At which share of Si replaced by Ti does the lattice parameter a of SiO2 (P3_121) reach 5.452 Å, to within 0.040 Å? We answer this with PBE calculations in the unnamed plane-wave code. The set of possible settings is limited to 0, 33.3, 66.7 and 100 %.

Starting at 100 %, we get 5.749 Å. Since the first run already used a setting at the edge of the range and gave too high a value, only one direction is left. The run with 33.3 % gives 5.369 Å. Since the target falls between the runs at 33.3 % and 100 %, the next run is at 66.7 %, in between. The result is 5.561 Å. There is no setting that works here. The target of 5.452 Å falls between the results for 33.3 % and 66.7 %, two neighbouring settings, and both miss it by more than the tolerance. 33.3 % is nearer, at 5.369 Å. A straight-line estimate gives about 48 %.